## Looking for the right maximum atomic spin moment among crystals of space group Pnnm

We are looking for a crystal with a maximum atomic spin moment of 0.5 μB, within 0.1 μB, among 8 crystals of space group Pnnm. The maximum atomic spin moment of each candidate is calculated with PBE in CP2K, one by one. We can start from earlier results, which give the following values of density of states near the Fermi level for the candidates.

| candidate | DOS within 0.2 eV of the Fermi level (states/eV per atom) |
|---|---|
| VSe2 | 0.4 |
| FeSb2 | 0.7 |
| CrSb2 | 0.3 |
| Ag3Ir | 0.6 |
| MnS2 | 0.3 |
| CoTe2 | 0.5 |
| CrGeTe2 | 0.3 |
| VS2 | 0.8 |

For crystals of space group Pnnm, earlier results show that density of states near the Fermi level and maximum atomic spin moment tend to move in opposite directions: a higher density of states near the Fermi level mostly means a smaller maximum atomic spin moment. We use this to pick the next candidate.

First up is MnS2, and its maximum atomic spin moment is 1.6 μB. That is too high, so the next pick has a higher density of states near the Fermi level: CoTe2, at 0.5 states/eV per atom. It gives 0.8 μB. On a straight line through the last two results, the target falls at a density of states near the Fermi level of about 0.6 states/eV per atom. So we try Ag3Ir, the closest one left at 0.6 states/eV per atom, and get 0.5 μB. This crystal fits the target of 0.5 μB, and the search ends here.